**Picking one of the crystals of space group P-4m2 by its minimum direct gap**

We have 9 crystals of space group P-4m2. We want one with a minimum direct gap of 2.68 eV, give or take 0.07 eV. Each candidate is calculated separately with r2SCAN in the unnamed plane-wave code. All structures had already been relaxed with PBEsol. The values here were calculated on those structures.

One thing is known in advance: the mean atomic mass. This table gives it for each candidate.

```
candidate,mean atomic mass (u)
MgZnSe2,61.91
LuNbO4,55.31
Zn2SeS,60.45
YTaO4,55.64
MgZnTe2,86.22
Zr2Hf4SiGeO16,52.21
MgZnS2,38.45
MgZnO2,30.42
Hf4SiGeSn2O16,54.50
```

Here is a rule of thumb for crystals of space group P-4m2. When the mean atomic mass is higher, the minimum direct gap is mostly smaller. Earlier results support this, and we use it to choose.

First up is Zn2SeS, which gives 2.23 eV.

Below target. We go to Zr2Hf4SiGeO16, with its lower mean atomic mass of 52.21 u, and get 4.54 eV.

That is too high. So we want a crystal whose mean atomic mass is higher. We take YTaO4, with a mean atomic mass of 55.64 u. It gives 3.36 eV.

Here is where the search ends. The results so far, together with the rule we searched by, put the wanted crystal at a mean atomic mass between 55.64 u and 60.45 u. None of the untried candidates falls in that window. The closest we got was Zn2SeS, at 2.23 eV. That took three runs in total.